Screening films with (100) faces for electron affinity

Which of 12 films with (100) faces has an electron affinity of 4.29 eV, within 0.07 eV? Candidates are calculated one after another with HSE06@PBE in GPAW. All structures were first relaxed with PBE.

Earlier calculations give the band gap of each candidate, as listed below.

| candidate | crystal structure | film | band gap (eV) |
|---|---|---|---|
| AlIn2As3(100) | I-4m2 | 6.4 Å | 0.928 |
| LaAl2BiO6(100) | I-42m | 10.7 Å | 3.825 |
| Al3AsP2(100) | I-4m2 | 3.9 Å | 2.817 |
| Si5Ge2C(100) | I-4 | 13.2 Å | 0.872 |
| MgF2(100) | rutile | 4.7 Å | 8.574 |
| GeSe2(100) | Fdd2 | 12.7 Å | 1.836 |
| ZnSO4(100) | I-4 | 5.0 Å | 6.141 |
| LiBeP(100) | P4/nmm | 7.2 Å | 2.235 |
| Cs2SnCl6(100) | Fm-3m | 3.8 Å | 4.340 |
| ZnO(100) | P4_2/mnm | 11.2 Å | 2.652 |
| ZnSiN2(100) | Pna2_1 | 13.2 Å | 3.396 |
| Ga2SeS2(100) | Imm2 | 5.6 Å | 2.690 |

For films with (100) faces, earlier results show that the electron affinity is mostly smaller where the band gap is larger. This rule guides which candidate comes next. Starting with LaAl2BiO6(100) gives 3.17 eV. Since the result falls short of the target, Si5Ge2C(100) follows, its band gap being smaller at 0.872 eV. The result is 4.26 eV. With this result, the crystal sought has been found, and the search stops after two runs.